The goal is to find the biaxial strain in the (0001) plane that brings the volume per atom of TaNbTe2S2 (P-6m2) to 20.65 Å³, with a tolerance of 0.05 Å³. Each run is a PBE+D3(BJ) calculation in VASP 6.6.1. The available runs cover -3, -1.5, 0, +1.5 and +3 %, and no other settings.

The calculation at 0 % comes out at 21.14 Å³. So far the value is too high. Since stretching a crystal usually gives it more volume, the next run uses -1.5 %, which gives 20.79 Å³.

The result moved the right way without reaching the target. A run further on, at -3 %, gives 20.66 Å³. This lies within the tolerance of the target, so no further runs are needed.